A crystal with a chosen lattice parameter a among crystals with the Heusler structure that contain molybdenum

The question is which of 13 crystals with the Heusler structure that contain molybdenum has a lattice parameter a of 5.995 Å, to within 0.020 Å. We answer it with PET-OMat-S calculations in UPET, one candidate at a time. For every candidate, the mean atomic mass is already known and appears in the following table.

| candidate | mean atomic mass (u) |
|---|---|
| V2RuMo | 74.73 |
| Ti2CuMo | 63.81 |
| Ti2AlMo | 54.67 |
| NbWMo2 | 117.16 |
| Mn2MoSi | 58.48 |
| Ta2InMo | 143.17 |
| Ta2OsMo | 162.02 |
| AlRu2Mo | 81.27 |
| TiCr2Mo | 61.95 |
| Ta2CoMo | 129.20 |
| Co2MoGe | 71.61 |
| TiCo2Mo | 65.42 |
| Ni2CuMo | 69.22 |

We rely on earlier results for crystals with the Heusler structure that contain molybdenum, in which a higher mean atomic mass mostly accompanies a larger lattice parameter a, to select among the candidates. We start with Ta2CoMo, whose lattice parameter a comes out at 6.306 Å. Being above the target, this points to a crystal with a lower mean atomic mass, and AlRu2Mo, at 81.27 u, yields 6.109 Å. To bring the value down, we select TiCo2Mo, whose mean atomic mass of 65.42 u is lower, and obtain 5.996 Å. This crystal therefore matches the target of 5.995 Å, and the search stops after three runs.